## Selecting a crystal from crystals of four elements by its band gap

The task is to find, among 9 crystals of four elements, one with a band gap of 3.215 eV to within 0.200 eV. I run HSE06 in VASP for one candidate after another.

For every candidate, the mean atomic mass is known in advance and given below.

| candidate | structure | mean atomic mass (u) |
|---|---|---|
| LaYGa2O6 | R32 | 46 |
| MgPb2SeS2 | P-3m1 | 97 |
| Ga4CdSb4S | R3m | 91 |
| Sc2CuAgO4 | P-6m2 | 41 |
| Cd2HgC3N6 | C2/m | 45 |
| SiSnPb2O8 | Immm | 57 |
| Sc2In2P3F3 | C2 | 47 |
| Li6PIO5 | F-43m | 22 |
| AlCd2CuTe4 | I-42m | 103 |

Earlier results for crystals of four elements show that those with a higher mean atomic mass mostly have a smaller value of band gap. I use this to choose the next candidate.

I start with MgPb2SeS2, which gives 0.827 eV. Since this falls short, the next candidate should have a lower mean atomic mass. I choose SiSnPb2O8, at 57 u, and get 1.680 eV. The result is below the target. Next is Sc2CuAgO4, with a lower mean atomic mass of 41 u, which gives 3.153 eV. With this crystal the search is complete after three runs.